This entry searches 9 crystals that contain cobalt for one with a formation energy of -0.127 eV/atom, within 0.030 eV/atom. Candidates are calculated one by one with PBEsol in the unnamed code. The table lists the mean atomic mass of all candidates, known beforehand.

| candidate | structure | mean atomic mass (u) |
|---|---|---|
| Co2Ru3Si10 | I4/mmm | 46.8 |
| CoIr3Sn4 | R3 | 138.8 |
| TiTaAl3Co6Ni | Pmm2 | 60.2 |
| Al2CoCu | Heusler | 44.1 |
| Zr3CoNi4Si4 | Pm | 56.6 |
| CoW | WC type | 121.4 |
| MnCo2MoP2 | Pmn2_1 | 55.1 |
| CoNiPd4Sn2 | Pmmm | 97.6 |
| Co2W | cubic Laves | 100.6 |

In earlier data on crystals that contain cobalt, candidates whose mean atomic mass is higher mostly also have a formation energy that is higher. The next pick relies on this.

The first candidate is Zr3CoNi4Si4. Its formation energy is -0.809 eV/atom. Too low, so the search moves to a higher mean atomic mass. CoW has 121.4 u and gives 0.217 eV/atom. A straight line through the last two results puts the target at a mean atomic mass of about 99.7 u. Of the candidates left, Co2W comes nearest, with 100.6 u. It gives -0.032 eV/atom. A linear estimate from the last two results gives a mean atomic mass of about 92.7 u. The nearest candidate left is CoNiPd4Sn2 (97.6 u). Result: -0.333 eV/atom. Status: no match. Expected mean atomic mass range: 97.6 u to 100.6 u, from the results so far and the search rule. Untried candidates in this range: none. Closest result: Co2W, with -0.032 eV/atom.